Search over shear strain between [11-20] and [1-100] for a target minimum direct gap of Li8ZrO6 (R-3)

At which shear strain between [11-20] and [1-100] does the minimum direct gap of Li8ZrO6 (R-3) reach 5.19 eV, within 0.01 eV? optB88-vdW calculations in VASP are used to find out. The calculations start from structures that had already been relaxed with PBEsol. Runs are restricted to 0, +1.8, +3.6 and +5.4 %, with no intermediate settings possible.

The first run, at +1.8 %, gives 5.27 eV.

The value is too high, but a single point gives no direction. At 0 % the result is 5.29 eV.

The last step went the wrong way, so the next run is at +3.6 %, on the other side. It gives 5.23 eV.

A straight line through the two latest results crosses the target at roughly +6.0 %. With +5.4 % as the nearest available setting, the run gives 5.19 eV.

With the result this close to 5.19 eV, within the tolerance, no further runs are needed. The search took four runs.